## Dependence of the formation energy of PtS (P4_2/m) on share of S replaced by Se

The search described here concerns the share of S replaced by Se at which the formation energy of PtS (P4_2/m) attains −0.4157 eV/atom, allowing a deviation of 0.0090 eV/atom. It relies on calculations with PBEsol, run in GPAW. Only the settings 0, 12.5, 50, 75 and 100 % are accessible to calculation.

An initial calculation at 50 % yields −0.3292 eV/atom. As the value is too high and the direction of change is not yet known, a second run at 0 % is performed, with a result of −0.4469 eV/atom.

A linear estimate based on the last two results places the target near 13 %. The run is therefore made at 12.5 %, the closest available setting, and yields −0.4195 eV/atom. This result meets the target of −0.4157 eV/atom: at 12.5 %, the value is −0.4195 eV/atom. The search required three runs in total.

For reference, the runs are tabulated below in the order of their execution.

| share replaced (%) | formation energy (eV/atom) |
|---|---|
| 50 | −0.3292 |
| 0 | −0.4469 |
| 12.5 | −0.4195 |